### The biaxial strain in the (001) plane at which AlGa7P8 (P-4m2) reaches the volume per atom I was after

For AlGa7P8 (P-4m2), I searched for the biaxial strain in the (001) plane that sets its volume per atom to 21.111 Å³, within 0.050 Å³, using MACE-MPA-0 in MACE 0.3.16. I could only run the calculations at -2.4, -1.2, 0, +1.2 and +2.4 %, so the answer has to come from those settings.

The first calculation, at 0 %, comes out at 20.867 Å³. So far the value was too low. It is well established that stretching a crystal usually gives it more volume, so the next setting to try was +1.2 %, and it gave 21.101 Å³. Since this is within the tolerance, there was no need for another run.